The target is a density of 7.525 g/cm³ for TiCoSb (half-Heusler), with a tolerance of 0.040 g/cm³. The share of Sb replaced by As is varied, and each setting is calculated with MACE-MPA-0+D3(BJ) in MACE. Only the values 0, 25, 50, 75 and 100 % can be sampled in the calculations.

At 0 %, the first run gives 7.694 g/cm³. Run one used the outermost setting, and the value came out too high. The remaining settings are all on one side. The search moved to 25 %. This run gave 7.507 g/cm³. This meets the target of 7.525 g/cm³ within the tolerance. The search ends.